# Finding the biaxial strain in the (111) plane that gives AlN (rock salt) a prescribed band gap

The question to be answered is at which biaxial strain in the (111) plane the band gap of AlN (rock salt) reaches 5.37 eV, within 0.04 eV. It is answered by calculations with G0W0@PBE in ABINIT. The crystal structures had been relaxed with PBEsol before these calculations were made. It is assumed that runs are possible at -2, -1, 0, +1 and +2 % and at no other settings.

The search is begun at -2 %, where 6.23 eV is found. A result that is too high was obtained at the extreme setting used first. Hence only the settings on the remaining side need be considered. With 0 %, the value 6.09 eV is found. A further step in the same direction is needed. At +2 %, the calculation gives 5.40 eV. Since this lies within the tolerance, no further run is needed.